The aim is to find a crystal among 11 crystals of two elements whose density is 6.31 g/cm³, accurate to 0.20 g/cm³. Candidates are run one at a time with PBE in VASP 6.6.1. The mean atomic mass of all candidates is already available, as shown in the following table.

```
candidate     structure  mean atomic mass (u)
LuSc               Amm2                109.96
Mg5O              P-3m1                 22.92
Ti2O          CdI2 type                 37.24
LiCl        zinc blende                 21.20
CsSc               Pmma                 88.93
SrHg          CsCl type                144.11
HfSi3                P1                 65.69
HfTe4             Pm-3m                137.78
KHf                Pmma                108.79
Cd2Se      antifluorite                101.26
Ba2Al      antifluorite                100.55
```

Among crystals of two elements, a higher mean atomic mass has mostly gone with a higher density in earlier results. We use this to choose the next candidate.

1. A first calculation, for Ti2O, yields a density of 5.02 g/cm³.
2. The value falls short of the target, which points to a higher mean atomic mass. The next candidate is HfSi3, with 65.69 u, giving 6.46 g/cm³.

That makes this the crystal we were after, and the search is complete.